This entry records a search for the biaxial strain in the (001) plane that brings the density of Ba2ScNbO6 (P4/mmm) to 5.65 g/cm³, with a tolerance of 0.02 g/cm³. Each run uses PET-MAD-S 1.6 in UPET. Results can only be obtained for 0, +1.5, +3 and +4.5 %.

Starting at 0 %, the result is 6.02 g/cm³. At this stage the result is too high. It is known that stretching a crystal usually lowers its density, so the search moved to +1.5 %, which gave 5.90 g/cm³.

A straight line through the last two runs reaches the target at about +4.6 %. The nearest available setting is +4.5 %, which gives 5.65 g/cm³. As this is within the tolerance around the target, the search ends.